### Finding the pressure that gives HfO2 (P2_1/c) a chosen lattice parameter a

Using PBEsol in VASP, we look for the pressure that brings the lattice parameter a of HfO2 (P2_1/c) to 5.0584 Å, within 0.0070 Å. Calculations are available at 0, 3, 6 and 12 GPa and at no other settings.

A first calculation at 0 GPa yields 5.0776 Å.

At this point the value is too high. It is known that pressure usually shortens the lattice parameters, so the search moves to 3 GPa. The result there is 5.0412 Å. No available setting meets the tolerance. The neighbouring settings 0 GPa and 3 GPa give results on either side of 5.0584 Å, and of these 3 GPa comes closest with 5.0412 Å. Interpolating linearly between them, the target would be reached at about 1.6 GPa.